We want to find, among 10 crystals that contain indium, a crystal with a maximum zone-centre phonon frequency without LO shift of 344.8 cm⁻¹, allowing 20.0 cm⁻¹ either way. The maximum zone-centre phonon frequency without LO shift is calculated for one candidate after another with SevenNet-0 in SevenNet.

The table below lists the bulk modulus of each candidate, taken from earlier calculations.

```
candidate     structure  bulk modulus (GPa)
Sc2GaInO6            Cm              126.10
ScInO3              R32              159.24
GaIn7N8            Pmm2              118.49
Sc2Al3In2N7         R3m              183.23
AlIn5As3N3           Cm               60.56
La2Sc4GaInN8       Cmmm              183.54
AlIn2Bi3           P3m1               31.47
YScAlInO6            R3              128.63
ScAlGaInSe6          Cm               35.09
Sc6AlInN8          C2/m              204.67
```

For crystals that contain indium, earlier results suggest that a higher bulk modulus usually goes with a higher maximum zone-centre phonon frequency without LO shift. This helps us decide which candidate to try.

We start with La2Sc4GaInN8. The calculation gives 657.4 cm⁻¹. To bring the value down toward the target, we try AlIn5As3N3, with a lower bulk modulus of 60.56 GPa. The result is 554.4 cm⁻¹. Too high. The next candidate should have a lower bulk modulus, so we take AlIn2Bi3, at 31.47 GPa, and get 215.0 cm⁻¹. A linear estimate from the last two results suggests a bulk modulus of about 42.60 GPa. Among the crystals still left, ScAlGaInSe6 is nearest, at 35.09 GPa. Its result is 271.6 cm⁻¹. The search is now finished, and it has not found the crystal we were after. From the rule behind the search and the values computed so far, the bulk modulus should fall between 35.09 GPa and 60.56 GPa. Checking the remaining candidates shows that none of them is in this range. The nearest result came from ScAlGaInSe6, at 271.6 cm⁻¹.